**Control of the strain along [001] under uniaxial stress to set the volume per atom of YSc4GaN6 (P4mm)**

The target is a volume per atom of 11.71 Å³ ± 0.01 Å³ for YSc4GaN6 (P4mm). The strain along [001] under uniaxial stress is varied and each setting is evaluated with PBEsol in VASP 6.6.1. Calculations are available only at the following settings: -2, -1, 0, +1 and +2 %.

Starting at 0 %, the calculation returns 11.59 Å³. The current value is too low. Since stretching a crystal usually gives it more volume, the next run uses +1 % and gives 11.65 Å³. Taking the last two results as linear gives about +2.0 % for the target. The nearest available setting is +2 %, with 11.71 Å³. This agrees with the target within the tolerance. The search ends after three runs.